Search over biaxial strain in the (001) plane for a chosen density of CaMnFeP2 (I-4m2)

This search looks for the biaxial strain in the (001) plane that brings the density of CaMnFeP2 (I-4m2) to 4.68 g/cm³, to within 0.01 g/cm³, using PET-OMat-S calculations in UPET. The workflow accepts -2, -1, 0, +1 and +2 % as settings and no others.

Starting at 0 %, the run returns 4.80 g/cm³. The current value is too high. Since stretching a crystal usually lowers its density, the next run uses +1 %, which gives 4.74 g/cm³. A straight line through the last two runs reaches the target at about +2.0 %. The nearest available setting is +2 %, which gives 4.68 g/cm³. This value is close enough to the target, and the search stops here.

For reference, the runs described above appear below in the order of execution.

```
strain (%)  density (g/cm³)
0                      4.80
1                      4.74
2                      4.68
```